Finding which of the 11 crystals that contain magnesium has an effective electron mass of 0.23 mₑ, within 0.01 mₑ, meant calculating the candidates one after the other, which I did with LAK in VASP. The geometries come from an earlier relaxation with r2SCAN, not from these calculations. Earlier calculations give the band gap for every candidate, and I have collected these in the following table.

\begin{tabular}{lrr}
\hline
candidate & structure & band gap (eV) \\
\hline
MgCd4HgSe6 & Cm & 1.286 \\
MgZnGeO4 & Cm & 2.266 \\
MgCd2Te2S & Imm2 & 1.694 \\
MgCd4HgSeS5 & Cm & 1.738 \\
Sr2MgSn2O7 & P-42\_1m & 2.992 \\
Mg4HgTe5 & I-4 & 2.333 \\
MgZn3S4 & Pm & 3.428 \\
CaMg2S3O12 & P6\_3/m & 6.434 \\
Sr2MgPb2O7 & P-42\_1m & 1.861 \\
Mg7SeS6 & Imm2 & 4.035 \\
Mg5Te4S & R3m & 2.665 \\
\hline
\end{tabular}

Earlier results for crystals that contain magnesium show that those with a larger band gap mostly have a larger effective electron mass, and I used this to guide the choice. The first candidate was Mg7SeS6, with an effective electron mass of 0.29 mₑ. This was too high, which called for a smaller band gap. I chose MgZn3S4 at 3.428 eV, and the result was 0.24 mₑ. This is therefore the crystal the search was meant to find, reached after two runs.